Finding the right energy above the bulk among sheets that contain tungsten

Using the unnamed code with PBE+D3(BJ), we calculate the energy above the bulk of 14 sheets that contain tungsten one at a time until one comes within 0.004 J/m² of 0.396 J/m².

For reference, the following table lists the mean nearest-neighbour distance of each candidate, taken from earlier calculations.

| candidate | form | mean nearest-neighbour distance (Å) |
|---|---|---|
| WMoSe4 | single layer | 2.532 |
| TaWSe4 | single layer | 2.556 |
| Cu2WP2Cl2 | single layer | 2.275 |
| NbWSeS3 | 2 layers | 2.440 |
| W4SeS7 | single layer | 2.420 |
| VWS4 | single layer | 2.362 |
| TaNbWSe4S2 | 2 layers | 2.491 |
| WSe2 | 2 layers | 2.536 |
| NbW2Se3S3 | 2 layers | 2.454 |
| NbWTe4 | 2 layers | 2.733 |
| NbWSe2S2 | single layer | 2.464 |
| WMoTe4 | 3 layers | 2.741 |
| WMoSe2S2 | 5 layers | 2.444 |
| WMo2S6 | 2 layers | 2.403 |

Earlier work on sheets that contain tungsten suggests a helpful rule for them: where the mean nearest-neighbour distance is larger, the energy above the bulk is mostly higher as well. This guides the choice.

1. First up is VWS4, which gives 0.595 J/m².
2. Since the result is above the target, the next candidate should have a smaller mean nearest-neighbour distance. We pick Cu2WP2Cl2 (2.275 Å), which gives 0.393 J/m².

This crystal fits the target of 0.396 J/m², which ends the search.